The task is to find the biaxial strain in the (11-20) plane for which the Fermi velocity of NbB2 (P6/mmm) equals 8.063 ×10⁵ m/s, allowing 0.020 ×10⁵ m/s. Runs are done with PBEsol in Elk. The available settings are -1, 0, +1 and +2 %. No runs are possible between or beyond them.

Run 1, at -1 %, gives 8.368 ×10⁵ m/s. An end setting was used first and its value is too high. Only one side is left to search, and +1 % comes next, with 8.061 ×10⁵ m/s. This is close enough to 8.063 ×10⁵ m/s, so the search ends here, after two runs.